Our aim was to locate the thickness of a film with (11-20) faces at which GaInBiAs (R3m) has an ionisation energy of 4.671 eV, allowing a deviation of 0.006 eV, and we did this through a series of r2SCAN calculations in the unnamed plane-wave code. Our runs are restricted to 6.6, 8.8, 11 and 13.2 Å, which means any answer must come from among these points.

At 13.2 Å, the first calculation returned 4.552 eV. Since the first result was too low and had come from a setting at the edge of the range, every remaining candidate lay on a single side of it. The search moved to 11 Å, and this run gave 4.580 eV. Since the previous step moved the right way without reaching the target, the next run was placed further on, at 8.8 Å, giving 4.631 eV. That step was in the right direction but fell short, and going on to 6.6 Å gave 4.672 eV. That is close enough to the target of 4.671 eV, and no further runs were needed.

The following table gathers the runs covered so far and keeps them in the order in which they were done.

```
thickness (Å)  ionisation energy (eV)
13.2                            4.552
11                              4.580
8.8                             4.631
6.6                             4.672
```